We want the pressure at which Rb2Se (antifluorite) has a minimum direct gap of 2.465 eV. A deviation of up to 0.030 eV is acceptable. The calculations use PBEsol in VASP. The calculations are limited to the settings 0, 1, 2 and 4 GPa.

A first calculation at 1 GPa yields 2.338 eV. We are below the target. To find the direction, we make a second run at 0 GPa. It yields 2.167 eV. A straight line through the last two runs reaches the target at about 1.7 GPa. The nearest available setting is 2 GPa. It gives 2.485 eV. That is close enough to 2.465 eV. No further run is needed.